**Ti2AlGa (Pmmm): density as a function of biaxial strain in the (001) plane**

The aim was to find the biaxial strain in the (001) plane at which the density of Ti2AlGa (Pmmm) reached 5.12 g/cm³, within 0.01 g/cm³. This was determined by calculations with PET-OMAD-S in UPET. The calculations were restricted to -2, -1, 0, +1 and +2 %, and no other settings were available.

Starting at +2 %, the calculation gave a value of 5.06 g/cm³. The current value was too low, and because stretching a crystal usually lowers its density, the search turned to the side this implied. At +1 % the result was 5.13 g/cm³. The value was within the tolerance, so the search concluded after two runs.